# Identifying a crystal with a given mean nearest-neighbour distance among crystals of space group R3m that contain oxygen

We search 11 crystals of space group R3m that contain oxygen for one with a mean nearest-neighbour distance of 2.069 Å to within 0.008 Å. Candidates are calculated one after another using PBE in Quantum ESPRESSO 7.5.

For all candidates, the mean atomic mass is known in advance, as given in the following table.

```
candidate	mean atomic mass (u)
RbIO3	52
MgHg4O5	91
RbBrO3	43
RbClO3	34
BaZrHfSnO6	62
MgZn3CdO5	41
SrHfO2F2	56
ZrHfPb2O6	78
KNbO3	36
Y2ZnO4	44
MgSn7O8	61
```

For crystals of space group R3m that contain oxygen, earlier results indicate that the mean nearest-neighbour distance is mostly larger when the mean atomic mass is higher. The search makes use of this.

Starting with RbClO3, we obtain a mean nearest-neighbour distance of 1.818 Å.

Because this is too low, the search moves to ZrHfPb2O6, a crystal with a higher mean atomic mass of 78 u. Its result is 2.127 Å.

Since the result is too high, the next candidate should have a lower mean atomic mass. We choose BaZrHfSnO6, with 62 u, and obtain 2.169 Å.

Contrary to the rule of thumb, BaZrHfSnO6 takes the result further from the target. The mean atomic mass evidently does not decide alone, and we continue. Since the result is too high, the next candidate should have a lower mean atomic mass. We choose Y2ZnO4, with 44 u, and obtain 2.119 Å.

The value exceeds the target, so we turn to a lower mean atomic mass and calculate KNbO3 (36 u), which yields 2.071 Å.

This crystal is therefore the one that was sought, and the search ends after five runs.